### Finding the share of Na replaced by Li that gives Na4B2O5 (C2/c) the wanted density

The question is simple to state: what share of Na replaced by Li gives Na4B2O5 (C2/c) a density of 2.285 g/cm³, to within 0.020 g/cm³? Calculations with MACE-MPA-0 in MACE provide the answer. For this question, I am limited to 0, 12.5, 50, 87.5 and 100 %.

My first run is at 12.5 %. The result is 2.398 g/cm³.

Since the result lies above the target and one run says nothing about the direction, I add a run at 87.5 %, which gives 2.103 g/cm³.

A linear estimate based on the last two runs gives about 41 %. Since 50 % is the nearest setting available, I run it and find 2.281 g/cm³.

This is within the tolerance, so the search ends here.

The table below lists all the runs I have just described, in the order in which I made them.

| share replaced (%) | density (g/cm³) |
|---|---|
| 12.5 | 2.398 |
| 87.5 | 2.103 |
| 50 | 2.281 |